# Screening crystals of space group Fdd2 for a target value of the effective hole mass

Among 12 crystals of space group Fdd2, one is sought whose effective hole mass equals 1.16 mₑ within 0.03 mₑ. The candidates are calculated one after the other with r2SCAN in VASP.

Earlier calculations provide the minimum direct gap for every candidate, as shown below.

| candidate | minimum direct gap (eV) |
|---|---|
| Ba3P4 | 0.682 |
| TiP2S6 | 1.689 |
| Sb2O3 | 3.492 |
| HfP2S6 | 2.750 |
| P2Se5 | 0.919 |
| Sr3As4 | 1.091 |
| Au2O3 | 1.512 |
| As2O3 | 4.002 |
| Sr3Sb4 | 0.704 |
| Ca3P4 | 1.321 |
| In2O3 | 1.183 |
| ZrP2S6 | 2.437 |

Earlier results for crystals of space group Fdd2 show that those with a larger minimum direct gap mostly have a larger effective hole mass. This guides the choice of candidates. The search begins with ZrP2S6. Its effective hole mass is calculated to be 1.59 mₑ. As the value exceeds the target, the next candidate should have a smaller minimum direct gap. This is In2O3, at 1.183 eV, which gives 1.15 mₑ. The search is thus complete: this crystal meets the requirement within the tolerance.